This section searches 12 crystals that contain oxygen for a crystal with a mean nearest-neighbour distance of 2.11 Å, to within 0.03 Å. Each candidate in turn is calculated in GPAW with PBE.

For every candidate the mean atomic mass is known in advance. The values are given below.

```
candidate                  mean atomic mass (u)
CaPbO2 (Pmma)                                70
TaAlSi2O8 (I-4m2)                            33
Sr2Zr2Se5O (Amm2)                            77
BaTaSbO6 (F-43m)                             60
K2ZrNiO4 (F-43m)                             37
MgMn4O8 (F-43m)                              29
Ba2TeO (P3m1)                               105
MoPbO3 (cubic perovskite)                    70
BaSrCuO3 (Imm2)                              56
Zn2SiSnO6 (R3)                               37
SrLaCoO4 (Cmcm)                              50
KHf2BiO6 (Amm2)                              70
```

Earlier results for crystals that contain oxygen show that those with a higher mean atomic mass mostly have a larger mean nearest-neighbour distance. This trend guides the choice of candidates. For BaSrCuO3, the first candidate, the calculation gives 2.19 Å. Since the value exceeds the target, the search moves to SrLaCoO4, whose mean atomic mass of 50 u is lower. Its result is 2.10 Å. Here the target of 2.11 Å is met, and the crystal in question has been found after two runs.